Among 14 crystals that contain antimony, one with an effective electron mass of 0.36 mₑ, within 0.03 mₑ, is sought. Each candidate gets a separate PBE calculation in CP2K 2026.2.

The table lists the band gap for each candidate, taken from earlier calculations.

```
candidate	band gap (eV)
Sr2YSbO6 (Fm-3m)	3.3
NaNbSb2O6 (P4mm)	0.7
TiCdSbN (P3m1)	0.4
Hg3WPb3Sb2O14 (P321)	1.7
Al3In2Sb2P3 (Cm)	0.8
GaB2Sb2As (Imm2)	0.4
Al3Ga2Sb2As3 (Cm)	0.4
Ta3SbO10 (Pm)	1.0
Al8Sb4AsP3 (I-4m2)	0.7
TaFeSb (half-Heusler)	0.9
Sr2SbCl (P3m1)	1.3
Cd3WPb3Sb2O14 (P321)	2.3
Cs2KSbI6 (Fm-3m)	2.3
Al2SbP (R3m)	0.3
```

In earlier results for crystals that contain antimony, those with a larger band gap mostly have a larger effective electron mass. The choice of candidate follows this trend.

The search starts with Ta3SbO10, which gives 0.62 mₑ. The value exceeds the target, which points to a smaller band gap. Al2SbP, with 0.3 eV, gives 0.15 mₑ. Too low, so the search moves to a larger band gap and takes TaFeSb (0.9 eV), which yields 0.35 mₑ. This is the crystal the search was looking for.